**Choosing the biaxial strain in the (100) plane for a target volume per atom in CaClF (P4/nmm)**

Our goal here: a volume per atom of 17.67 Å³ for CaClF (P4/nmm), within 0.04 Å³, by choosing the right biaxial strain in the (100) plane. All runs are done with AM05 in SIESTA 5.4.2. Runs can only be done at the following settings: 0, +1.2, +2.4 and +3.6 %.

Starting at +3.6 %, we obtain 17.93 Å³. We know that stretching a crystal usually gives it more volume. With the current value too high, that points towards +1.2 %, and the run there gives 17.37 Å³.

Fitting a straight line to the last two points gives about +2.5 %. The closest setting we can use is +2.4 %, with a result of 17.65 Å³. The result lies within the tolerance, which completes the search.